Candidates among crystals of four elements with a prescribed effective hole mass

Which of 16 crystals of four elements has an effective hole mass of 1.252 mₑ, within 0.100 mₑ? The effective hole mass is calculated for one candidate at a time, with PBE+D3 in SIESTA 5.4.2. Prior to these calculations, all structures were relaxed with PBE.

Earlier calculations provide the minimum direct gap of every candidate. The values are shown below.

| candidate | minimum direct gap (eV) |
|---|---|
| Al10SbAsP8 (Pm) | 0.4 |
| KLaSn2O6 (P4/mmm) | 1.4 |
| AlGaIn2O6 (R3) | 1.9 |
| Zn2Cd3TeSe4 (Cm) | 0.7 |
| MgZn2CdO4 (R3m) | 0.6 |
| ZnCdHgS3 (Cm) | 0.8 |
| AlInCdO4 (R3m) | 1.0 |
| AlGaInAs3 (Cm) | 0.4 |
| Li8SiGeO8 (Amm2) | 4.4 |
| MgZn2CdTe4 (Pm) | 1.3 |
| AlGaIn2Se6 (Cm) | 0.9 |
| ZnAl6SiN8 (Pm) | 3.9 |
| Ga10SbAsP8 (Pm) | 0.4 |
| Cd3TeSeS (Imm2) | 0.6 |
| Cs2SnPbI6 (P4/m) | 1.0 |
| Mg2SiSnN4 (I-4) | 2.4 |

Among crystals of four elements, a larger minimum direct gap has mostly been found together with a larger effective hole mass in earlier results, and the selection was guided accordingly.

Li8SiGeO8 is calculated first. An effective hole mass of 2.916 mₑ is obtained.

The last value lies above the target. Moving to a smaller minimum direct gap, Mg2SiSnN4 (2.4 eV) is calculated, and 1.078 mₑ is obtained.

The last value lies below the target. Moving to a larger minimum direct gap, ZnAl6SiN8 (3.9 eV) is calculated, and 1.248 mₑ is obtained.

The target 1.252 mₑ is thereby met, so this crystal was taken as the one looked for.